**Which strain along [010] under uniaxial stress gives TiSiGeO6 (P2) the band gap I want**

The question here is which strain along [010] under uniaxial stress gives TiSiGeO6 (P2) a band gap of 4.770 eV, within 0.006 eV. I calculated it with r2SCAN in GPAW 26.7.0. The only settings available for runs are -3, -2, -1 and 0 %.

Starting at -1 %, I get 4.781 eV. Too high so far. With only one point the direction is unclear, so the second run is at -3 %, giving 4.835 eV. Moving that way made it worse, so I went to the other side, to 0 %, and got 4.751 eV. No available setting hits the target. The results for -1 % and 0 % bracket 4.770 eV, yet both miss the tolerance. I note -1 % as the closest, at 4.781 eV, and a linear interpolation puts the target at roughly -0.6 %.